Unnamed-code calculations with r2SCAN guide the search. The target is a mean nearest-neighbour distance of 2.9658 Å for ThAs (rock salt), within 0.0100 Å. We vary the share of Th replaced by Sc. Our data set gives results at 0, 25, 50, 75 and 100 % only.

Run one uses 75 % and yields 2.8405 Å. This is below the target. We do not yet know the direction, so a second run at 100 % follows. It yields 2.7366 Å. The last two runs give a linear estimate of about 45 %. We choose 50 %, the closest setting, and find 2.9018 Å. The linear estimate from the last two runs is about 31 %. The nearest setting we can use is 25 %. The result is 2.9666 Å. That is close enough to 2.9658 Å, and we stop here after four runs.